This report tracks a search: we vary the biaxial strain in the (001) plane for Ge3SnO8 (Pmmm) until its in-plane stress reaches 8.110 GPa within 2.000 GPa, calculating with PET-MAD-S 1.6 in UPET. At present the workflow accepts just the settings -3, -1.5, +1.5 and +3 %.

We start at +3 % and get 16.834 GPa.

The current value is too high, and more stretching needs more tensile stress. The next run therefore uses +1.5 % and returns 9.130 GPa. This falls within the tolerance, which completes the search in two runs.